We look for the share of Si replaced by Pb at which Si3N4 (P6_3/m) has a lattice parameter a of 7.71 Å, within 0.01 Å, using PET-OMat-S in UPET. Only the settings 0, 4.17, 8.33 and 16.67 % are available for runs.

Starting at 0 %, we get 7.66 Å.

Starting from an extreme setting gave a value that is too low. That leaves settings on one side only, and the next run, with 8.33 %, gives 7.77 Å.

A straight line through the two latest results hits the target at about 3.8 %. The closest setting is 4.17 %, with a result of 7.71 Å.

This result is close enough to 7.71 Å, so we stop here.

The table below lists every run described above, in the order in which it was made.

\begin{tabular}{lr}
\hline
share replaced (\%) & a (Å) \\
\hline
0 & 7.66 \\
8.33 & 7.77 \\
4.17 & 7.71 \\
\hline
\end{tabular}